Problem: find the pressure at which the volume per atom of PH20C20S12O4F6 (P-1) reaches 9.302 Å³ within 0.100 Å³. The volume per atom is calculated with HSE06+D3(BJ) in the unnamed code. Runs can be performed at 0, 1.5, 3 and 6 GPa, and at no other setting.

The search begins at 0 GPa, where the value obtained is 11.690 Å³. The setting 1.5 GPa is chosen next, since the value so far is too high and pressure lowers the volume per atom. The calculation at 1.5 GPa gives 10.711 Å³. Assuming a straight line through the last two results, the target lies near 3.7 GPa. The run is made at the closest available setting, 3 GPa, and gives 10.123 Å³. From the last two runs a linear estimate gives about 5.1 GPa, so the next run is at 6 GPa, the nearest setting to it. It returns 9.367 Å³. With this result the target of 9.302 Å³ is reached within the tolerance, and the search stops.